# Finding the thickness of a film with (11-20) faces that gives Hg2TeSe (R3m) the minimum direct gap I want

The question is at which thickness of a film with (11-20) faces the minimum direct gap of Hg2TeSe (R3m) reaches 1.345 eV, within 0.050 eV, and HSEsol calculations in VASP are used to find it. The crystal structures were relaxed beforehand with PBEsol. The choice is restricted to 4.5, 6.7, 9 and 11.2 Å, since those are the only settings at which runs can be made.

Starting at 11.2 Å, the calculation yields 0.887 eV.
The first run used the setting at the very end of the range, and its result was too low, so the search continued with the settings on the only side left, beginning with 6.7 Å. It gave 1.327 eV.
That falls within the tolerance, so no further runs are needed.